**Determination of the strain along [010] under uniaxial stress that gives AlIn4P5 (Cm) a prescribed band gap**

The question considered here is at which strain along [010] under uniaxial stress the band gap of AlIn4P5 (Cm) reaches 1.087 eV, to within 0.007 eV. It is answered by calculations with PBEsol+D3(BJ) in SIESTA 5.4.2. Before these calculations, the structures were relaxed with a different method, PBEsol. The available settings are restricted to -2.25, -1.5, -0.75 and 0 %, and no intermediate values can be computed.

Starting at 0 %, one obtains 1.157 eV. The next run uses -1.5 % and gives 1.107 eV. It was chosen because the first run, at a setting at one end of the range, had given a value that was too high, which left only settings on one side. A linear estimate from the last two results places the target near -2.10 %. The run is therefore made at -2.25 %, the closest setting available, and yields 1.072 eV. Although the target of 1.087 eV is enclosed by the results for -2.25 % and -1.5 %, two neighbouring settings, both miss the tolerance. The best available setting is therefore -2.25 %, with 1.072 eV. By linear interpolation, the target would be reached at about -1.93 %.